This study identifies, by calculation, the pressure required for the mean nearest-neighbour distance of InP (zinc blende) to equal 2.531 Å within 0.002 Å. All runs use Vashishta as implemented in LAMMPS 22 Jul 2025. The settings considered here are limited to 0, 1, 2 and 3 GPa.

At 3 GPa, the first run returns 2.510 Å.
The present value is too low. Because pressure usually brings the atoms closer together, the appropriate next setting is 1 GPa, and this yields 2.530 Å.
As this matches 2.531 Å within the tolerance, the procedure is complete after two runs.